### Solution: tuning the density of TaNb2VO8 (Cmmm) through the strain along [010] under uniaxial stress

Question: for which strain along [010] under uniaxial stress is the density of TaNb2VO8 (Cmmm) equal to 6.671 g/cm³, within 0.004 g/cm³? I settle it with calculations at the PBEsol level in SIESTA. Only the following settings can be computed: -0.75, 0, +0.75 and +1.5 %.

At 0 % I obtain 6.695 g/cm³.

So far the value is too high. From physics, stretching a crystal usually lowers its density. I therefore continue with +1.5 %, and the result is 6.641 g/cm³.

A linear estimate from the last two runs puts the target at about +0.67 %. I use the nearest setting, +0.75 %, and obtain 6.669 g/cm³.

That is within tolerance: +0.75 % gives 6.669 g/cm³. I made three runs to get here.